Which of 9 crystals that contain oxygen has a longitudinal speed of sound of 6.12 km/s, to within 0.10 km/s? To answer this, the longitudinal speed of sound is calculated for individual candidates in turn, using MACE-MPA-0 in MACE.

The mean atomic masses of the candidates are known beforehand and are tabulated below.

\begin{tabular}{lrr}
\hline
candidate & structure & mean atomic mass (u) \\
\hline
TiSn3O8 & C222 & 44.3 \\
Ba4TiNbSn2O12 & I4/mmm & 56.0 \\
MgCO3 & R-3c & 16.9 \\
Mg4ZnO5 & I4/mmm & 24.3 \\
Sc2AlGaO6 & R3 & 28.3 \\
AlInCdO4 & Imma & 45.5 \\
LaCrTeO6 & P-31m & 46.1 \\
MgHf2ZnO6 & R3 & 54.3 \\
ScIn3O6 & Cm & 48.5 \\
\hline
\end{tabular}

Within crystals that contain oxygen, earlier results show a lower longitudinal speed of sound for most of those with a higher mean atomic mass. This serves as a guide in choosing among the candidates. The first candidate is LaCrTeO6, whose longitudinal speed of sound comes out as 4.48 km/s. With the result too low, a candidate with a lower mean atomic mass is selected, namely Sc2AlGaO6 at 28.3 u. It yields 8.24 km/s. To lower the result, the next crystal has a higher mean atomic mass: AlInCdO4, at 45.5 u. Its calculation gives 6.00 km/s. A straight line through the last two results puts the target at a mean atomic mass of about 44.6 u. Of the remaining candidates, TiSn3O8 comes nearest (44.3 u), and it gives 6.18 km/s. The search is therefore complete, with this crystal as the result after four runs.